Crystals that contain sulfur with a target minimum direct gap: a computational search

To identify which of 11 crystals that contain sulfur has a minimum direct gap of 3.061 eV within 0.100 eV, we compute the minimum direct gap of individual candidates sequentially with HSE06@PBE in GPAW. All calculations were performed on structures previously relaxed at the r2SCAN level.

Known values of mean atomic mass for the candidates are given below.

\begin{tabular}{lr}
\hline
candidate & mean atomic mass (u) \\
\hline
BaHfSO2 (P4/mmm) & 76.0 \\
ZnGa2S4 (I-42m) & 47.6 \\
Ge5Te4S (Cm) & 90.6 \\
BaCdSO (Cmcm) & 74.4 \\
Na3NbS4 (I-43m) & 36.3 \\
Zn4Te3S (Cm) & 84.5 \\
KAuH2S2 (Pm) & 50.4 \\
MgCd7Se2S6 (P3m1) & 72.6 \\
Pb4Te2SeS (C2/m) & 149.4 \\
ZnH2SO5 (P-1) & 19.9 \\
MgZn4S5 (Imm2) & 44.6 \\
\hline
\end{tabular}

Among crystals that contain sulfur, previous calculations indicate that a higher mean atomic mass generally accompanies a smaller minimum direct gap, and the selection is made accordingly.

The initial candidate, MgCd7Se2S6, returns a minimum direct gap of 1.635 eV. With the result too low, MgZn4S5 is selected for its lower mean atomic mass (44.6 u). Its calculated value is 3.480 eV. A straight line through the last two results places the target at a mean atomic mass of about 51.0 u. Among the remaining candidates, KAuH2S2 (50.4 u) comes closest and gives 2.335 eV. This result is too low, so a crystal with a lower mean atomic mass is chosen next: ZnGa2S4, with a mean atomic mass of 47.6 u. It gives 3.066 eV. This crystal is therefore the one sought, and the search ends after four runs.